For Ni2PtSi3Ge3 (Amm2), I want the pressure that puts the lattice parameter b at 10.293 Å, within 0.010 Å. The runs use PBEsol in VASP. I could only run the calculations at 0, 4, 8, 12 and 16 GPa.

Starting at 0 GPa, I get 10.510 Å. The last result was too high. Since pressure usually shortens the lattice parameters, the target lies toward 8 GPa, and that run gave 10.363 Å. From a straight line through the last two points, the target should lie at about 11.8 GPa. The closest setting I can use is 12 GPa, and it gives 10.295 Å. With this, the search is done. The result is within the tolerance, and it took three runs.